Nb2WCN2 (Amm2): density of states near the Fermi level as controlled by thickness of a film with (010) faces

The question addressed here is what thickness of a film with (010) faces gives Nb2WCN2 (Amm2) a density of states near the Fermi level of 0.89 states/eV per atom, to within 0.03 states/eV per atom. Each step is a calculation with PBE, carried out in VASP. The available settings are limited to 4.4, 8.9, 13.3 and 17.7 Å.

The search begins at 8.9 Å, which yields 0.51 states/eV per atom.

The result is under the target, but one run alone gives no direction. At 4.4 Å, the value is 0.87 states/eV per atom.

The value is accepted, being within the tolerance, and the search ends.